## Adjusting biaxial strain in the (001) plane to obtain a given density for CsCdCl3 (cubic perovskite)

The question is at which biaxial strain in the (001) plane the density of CsCdCl3 (cubic perovskite) reaches 3.961 g/cm³, within 0.010 g/cm³. I answer it with PBEsol+D3 calculations in GPAW. The protocol allows runs at 0, +1.5, +3 and +4.5 % and at no other settings.

I start at +1.5 %. The result is 4.122 g/cm³. So far the value is too high. It is known that stretching a crystal usually lowers its density. I therefore choose +3 % as the next setting and obtain 4.040 g/cm³.

I estimate the target at about +4.4 % with a straight line through the previous two runs. Running at +4.5 %, the nearest setting, I obtain 3.959 g/cm³. That meets the target of 3.961 g/cm³ within the tolerance, and the search ends after three runs.